Screening crystals of space group P4/mmm by formation energy

We search 11 crystals of space group P4/mmm for a formation energy of -0.478 eV/atom, within 0.090 eV/atom. Each candidate is calculated in turn with PBE in CP2K 2026.2. Earlier calculations give the mean nearest-neighbour distance for each candidate. These values are listed below.

| candidate | mean nearest-neighbour distance (Å) |
|---|---|
| Ba3ZrSn2O9 | 2.283 |
| CaTiSO2 | 2.216 |
| Ca2CuBiO4 | 2.274 |
| Zr2NiAg | 2.836 |
| HfTiO4 | 2.134 |
| Ni3PdSi8 | 2.374 |
| Sc2InBiN4 | 2.375 |
| TiAlNi6 | 2.524 |
| NaCu4Se3 | 2.573 |
| YSc2InN4 | 2.341 |
| TiWN2 | 2.140 |

In earlier results for crystals of space group P4/mmm, mean nearest-neighbour distance and formation energy mostly rise together. We pick candidates with this in mind. The search begins with Ba3ZrSn2O9. The calculated formation energy is -2.475 eV/atom. To bring the value up, a crystal with a larger mean nearest-neighbour distance is chosen. This is NaCu4Se3 (2.573 Å), which gives -0.286 eV/atom. The linear estimate for the mean nearest-neighbour distance is about 2.548 Å. TiAlNi6 comes closest among the remaining candidates, at 2.524 Å. Result: -0.464 eV/atom. This is the crystal sought. The search ends after three runs.